The transverse strain of NiPdGe2 (Pmn2_1) is to reach -0.5 %, within 0.1 %, by a suitable choice of strain along [010] under uniaxial stress. Calculations with PBEsol in VASP find it. We may compute the crystal at -2.4, -1.2, +1.2 and +2.4 % and at no other setting.

The first run, at +2.4 %, gives -1.0 %. Because a crystal that is stretched in one direction usually shrinks across it, a result that is too low calls for +1.2 % next. It gives -0.5 %. This lies within the tolerance, so the search ends after two runs.